# ZnNiSn2 (P-3m1): density as controlled by pressure

Target: a density of 8.57 g/cm³ ± 0.04 g/cm³ for ZnNiSn2 (P-3m1). The setting varied is pressure, and each run is a PBEsol calculation in GPAW 26.7.0. The available settings are limited to 0, 2.5, 5 and 7.5 GPa.

A first calculation at 0 GPa returns 8.06 g/cm³.

The current value is too low, and pressure raises the density. The search therefore continued with 2.5 GPa, which produced 8.28 g/cm³.

A straight line through the last two runs reaches the target at about 5.8 GPa. The nearest available setting is 5 GPa, which gives 8.47 g/cm³.

The change was in the right sense but insufficient, so 7.5 GPa is tried, with a result of 8.65 g/cm³.

The search ends without a match. The target of 8.57 g/cm³ lies between the results for 5 GPa and 7.5 GPa, which are neighbours among the available settings, yet both are outside the tolerance. 7.5 GPa comes closest with 8.65 g/cm³. Interpolating linearly gives roughly 6.4 GPa.